The task is to determine the strain along [001] under uniaxial stress that brings the volume per atom of MgF2 (rutile) to 11.13 Å³ within 0.01 Å³. All runs use PBE+D3(BJ) in VASP. The set of permitted settings is -2, -1, 0, +1 and +2 %. Runs outside this set are not possible.

A first calculation at 0 % returns 11.03 Å³. Stretching a crystal usually gives it more volume. With the value too low, this points to +1 % as the next setting. Result: 11.08 Å³. From a straight line through the two latest results, the target falls at roughly +2.0 %. The closest available setting is +2 %. It yields 11.13 Å³. The target of 11.13 Å³ is met within tolerance, and the search stops here.